Lattice parameter b of SiGe2C (Pmn2_1) as a function of share of Ge replaced by Sn

This search finds the share of Ge replaced by Sn that brings the lattice parameter b of SiGe2C (Pmn2_1) to 8.694 Å, with a tolerance of 0.050 Å. All runs were done with PET-OMat-S in UPET 0.3.1. For this question, the choice is limited to 0, 37.5, 50, 87.5 and 100 %, since those are the only settings at which runs are possible.

The first run, at 50 %, gives 8.793 Å. That is too high, and a single run does not tell us which way to move. A second run at 100 % gives 9.107 Å.

From a linear estimate through the last two points, the target should be reached at roughly 34 %. Running at the nearest setting, 37.5 %, gives 8.664 Å. This falls inside the tolerance, so no further runs are needed. In total the search took three runs.